The question addressed here is which of 11 crystals of space group Amm2 that contain nitrogen reaches a volume per atom of 12.5 Å³, allowing a deviation of 0.2 Å³. Candidates were calculated singly with r2SCAN+D3(BJ) in VASP 6.6.1. For every candidate, the mean atomic mass is known beforehand and given below.

```
candidate,mean atomic mass (u)
InB5P2N4,23.90
InBAsN,53.64
InB5P3N3,25.32
AlB5P3N3,18.00
Al2InBN4,29.45
GaB5P3N3,21.56
Al2GaBN4,23.82
GaBAsN,42.37
AlBAsN,31.68
B3PN2,15.24
B2PN,16.65
```

For crystals of space group Amm2 that contain nitrogen, earlier results indicate that the volume per atom is mostly larger where the mean atomic mass is higher. The choice of candidates follows this tendency. The value obtained for Al2GaBN4, the starting candidate, is 13.5 Å³. As the result exceeds the target, the search moves to a lower mean atomic mass. The next candidate, AlB5P3N3 (18.00 u), yields 12.9 Å³. The value lies above the target. B2PN, whose mean atomic mass is lower at 16.65 u, is therefore calculated next and gives 12.5 Å³. Since the value is within the tolerance, this crystal is identified as the one sought, and no further candidates need to be examined.